Which of 10 crystals that contain mercury has a maximum zone-centre phonon frequency without LO shift of 289 cm⁻¹, within 9 cm⁻¹? The candidates are calculated one by one with PBE in SIESTA. The mean atomic mass of each candidate is already known and is listed below.

```
candidate   structure  mean atomic mass (u)
LiHg        CsCl type                 103.8
BaHgSe2          R-3m                 124.0
Mg2HgTe2Se      I-4m2                  97.2
Zn3HgSeS3        P3m1                  71.5
LuHg        CsCl type                 187.8
HgSiO3           C2/m                  55.3
ZnHgSe2          P3m1                 106.0
Hg2TeSe          P3m1                 151.9
K2CdHgCl6      P4/mmm                  60.4
BaHgBi          P-6m2                 182.3
```

In earlier results for crystals that contain mercury, the mean atomic mass and the maximum zone-centre phonon frequency without LO shift mostly move in opposite directions: a higher mean atomic mass goes with a lower maximum zone-centre phonon frequency without LO shift. This is used to select candidates.

The search begins with BaHgSe2, which gives 249 cm⁻¹. As the value falls short of the target, the next candidate is chosen with a lower mean atomic mass. This is ZnHgSe2 (106.0 u), which yields 201 cm⁻¹. The value obtained for ZnHgSe2 departs from the target rather than approaching it. This shows that the mean atomic mass is not the only relevant factor, and further candidates are considered. With the value too low, Zn3HgSeS3 is chosen next for its lower mean atomic mass of 71.5 u. Its result is 325 cm⁻¹. A straight line through the last two results puts the target at a mean atomic mass of about 81.5 u. Of those left, Mg2HgTe2Se comes nearest (97.2 u), and it gives 285 cm⁻¹. The result matches the target of 289 cm⁻¹, so this is the crystal that was looked for.